# Finding the pressure at which LuYAl2O6 (P4/mmm) reaches a target mean nearest-neighbour distance

At which pressure does the mean nearest-neighbour distance of LuYAl2O6 (P4/mmm) reach 1.9812 Å, within 0.0009 Å? This question is answered by calculations with PBEsol in GPAW. Each run must use one of the following settings: 0, 1.5, 3, 4.5 and 6 GPa.

Starting at 0 GPa, the value comes out as 1.9874 Å. Because the current value is too high and pressure usually brings the atoms closer together, the setting is moved accordingly. The run at 3 GPa gives 1.9785 Å. A linear estimate from the last two runs places the target near 2.1 GPa. We therefore run at 1.5 GPa, the closest setting available, and obtain 1.9829 Å. The results for the neighbouring settings 1.5 GPa and 3 GPa enclose the target of 1.9812 Å, but both miss the tolerance. Of the two, 1.5 GPa is closer, at 1.9829 Å. A linear fit between them suggests that the target would be met at about 2.1 GPa.